Finding the share of Se replaced by Te at which In4Se3S (Pm) reaches a target lattice parameter c

To find the share of Se replaced by Te that brings the lattice parameter c of In4Se3S (Pm) to 9.0879 Å (tolerance 0.0050 Å), we ran a series of MACE-MPA-0+D3(BJ) calculations in MACE 0.3.16. Within this study, runs can be made at 0, 33.3, 66.7 and 100 % and at no other setting.

At 33.3 %, the initial calculation yields 8.9175 Å. A second run at 100 %, made because the first value was too low and the direction not yet known, yields 9.0997 Å. With the target bracketed by 33.3 % and 100 %, a run at the intermediate setting 66.7 % yields 9.0868 Å. The result agrees with the target of 9.0879 Å within the tolerance, so the search stopped here.